### Searching crystals of two elements for a given minimum direct gap

There are 12 candidates, all crystals of two elements. The goal is a minimum direct gap of 3.2 eV, with a tolerance of 0.2 eV. Calculations use PBEsol0 in VASP, one crystal at a time. The geometries are PBEsol-relaxed.

Below, each candidate appears with its known mean atomic mass.

```
candidate           mean atomic mass (u)
ZnO (wurtzite)                        41
OsP2 (Pnnm)                           84
AlP (zinc blende)                     29
HfO2 (Pbca)                           70
CaF2 (Pnnm)                           26
Cs2Pt (P6_3/mmc)                     154
FeP2 (Pnnm)                           39
HfO2 (rutile)                         70
GaAs (zinc blende)                    72
TiO2 (Pbcn)                           27
AlAs (zinc blende)                    51
Ge3As4 (P31c)                         74
```

For crystals of two elements, mean atomic mass and minimum direct gap tend to move in opposite directions. Earlier results show a higher mean atomic mass mostly paired with a smaller minimum direct gap. This steers the choice.

Candidate one is Ge3As4. Result: 0.7 eV.

This undershoots. The search turns to ZnO, whose mean atomic mass is lower at 41 u. The result is 3.1 eV.

This is the crystal sought. The search ends.